### How the pressure can be chosen to give PbF2 (fluorite) a required band gap

In this example we ask at which pressure the band gap of PbF2 (fluorite) reaches 4.274 eV, within 0.007 eV. We answer the question with calculations using PBEsol in Quantum ESPRESSO 7.5. The available settings are limited to 0, 5, 10, 15 and 20 GPa, and the answer must be sought among these.

Our starting point is 0 GPa, which gives 4.305 eV. Since the first run sat at the edge of the available settings and its value was too high, the remaining settings all lie on one side. Of these, 5 GPa is tried next and gives 4.278 eV. The result meets the target of 4.274 eV within the tolerance, and no further runs are needed.